We look for the share of In replaced by Ga that brings the volume per atom of AlIn5N6 (P31m) to 15.057 Å³, with a tolerance of 0.200 Å³, using PBE calculations in VASP. The runs are restricted to 0, 40, 60, 80 and 100 %, and no other settings can be used.

A first run at 60 % yields 12.920 Å³. This is too low. With only one run it is not clear which way to go, so a second run is made at 40 %. It gives 13.528 Å³. That moved the value the right way, though not far enough. Going further, to 0 %, gives 15.015 Å³. As this falls within the tolerance, we stop the search, having made three runs in total.